A step-by-step search among crystals that contain gallium for a target elastic constant C11

In this example we search among 11 crystals that contain gallium. The goal is an elastic constant C11 of 208 GPa, within 6 GPa. We run PET-OMat-S calculations in UPET 0.3.1, one candidate after another.

Earlier calculations give the volume per atom of each candidate. The table below lists these values.

```
candidate     structure  volume per atom (Å³)
Al3Ga3As2PN3       P31m                  16.7
Ga4Fe             Im-3m                  17.3
Al3Ga2As4P          R3m                  23.1
Y2GaN3           I4/mmm                  13.5
LiLu4GaS8         F-43m                  23.0
Ga5AsP4             R3m                  21.4
AlGa2In3P6         P31m                  23.6
MgMn6Ga3As3       P-6m2                  14.3
Ga7Sb2As2P3         R3m                  24.2
Ga2SiS            I-42d                  22.3
GaPd2             P-62m                  15.1
```

Here is a useful pattern from earlier results. Among crystals that contain gallium, the elastic constant C11 is mostly lower when the volume per atom is larger. This guides the search.

First we calculate Ga2SiS. The result is 93 GPa. This result is too low. So we pick a crystal with a smaller volume per atom. We choose MgMn6Ga3As3, whose volume per atom is 14.3 Å³. It gives 246 GPa. A straight line through the last two results puts the target at a volume per atom of about 16.3 Å³. Of the remaining candidates, Al3Ga3As2PN3 comes nearest (16.7 Å³), and it gives 139 GPa. By a straight line through the last two points, the target lies near 15.2 Å³ in volume per atom. GaPd2 (15.1 Å³) is nearest and gives 209 GPa. So this crystal matches the target of 208 GPa. We can stop the search now.